# Search among films with (001) faces for a given ionisation energy

A crystal with an ionisation energy of 10.5 eV (tolerance 0.2 eV) is sought among 15 films with (001) faces. Each candidate is calculated in turn, using PBE0@PBE in GPAW 26.7.0. Prior to these calculations, all structures had been relaxed with PBE.

For reference, the band gap of each candidate, known from previous calculations, is tabulated here.

<table>
<tr><th>candidate</th><th>crystal structure</th><th>film</th><th>band gap (eV)</th></tr>
<tr><td>YNbO4(001)</td><td>P2/c</td><td>10.6 Å</td><td>6.20</td></tr>
<tr><td>AgCl(001)</td><td>rock salt</td><td>5.6 Å</td><td>3.63</td></tr>
<tr><td>BaSrS2(001)</td><td>–</td><td>12 Å, Ba at the surface</td><td>3.92</td></tr>
<tr><td>TaNO(001)</td><td>P2_1/c</td><td>7.7 Å</td><td>3.86</td></tr>
<tr><td>SrS(001)</td><td>–</td><td>12 Å, Sr at the surface</td><td>4.34</td></tr>
<tr><td>ZrO2(001)</td><td>P2_1/c</td><td>8.0 Å</td><td>6.59</td></tr>
<tr><td>HfGeO4(001)</td><td>I4_1/a</td><td>10.6 Å</td><td>6.14</td></tr>
<tr><td>SiGeO4(001)</td><td>P2_1</td><td>7.1 Å</td><td>5.37</td></tr>
<tr><td>MgF2(001)</td><td>Pa-3</td><td>10.0 Å</td><td>8.44</td></tr>
<tr><td>Ge3SeO5(001)</td><td>–</td><td>11 Å, Se at the surface</td><td>3.12</td></tr>
<tr><td>PbSe(001)</td><td>rock salt</td><td>18.6 Å</td><td>1.83</td></tr>
<tr><td>BiS2(001)</td><td>C2/m</td><td>22.0 Å</td><td>2.47</td></tr>
<tr><td>LaNbO4(001)</td><td>I4_1/a</td><td>5.9 Å</td><td>7.07</td></tr>
<tr><td>SrMoO4(001)</td><td>I4_1/a</td><td>9.1 Å</td><td>6.24</td></tr>
<tr><td>SrI2(001)</td><td>Pnma</td><td>8.5 Å</td><td>4.05</td></tr>
</table>

Earlier results for films with (001) faces show that those with a larger band gap mostly have a higher ionisation energy. This trend, which holds for films with (001) faces, was used to guide the choice. The search begins with LaNbO4(001), which gives 8.4 eV. Below target, hence a candidate with a larger band gap: MgF2(001) (band gap 8.44 eV) gives 10.5 eV. With this result the search ends, since this crystal is the one being looked for.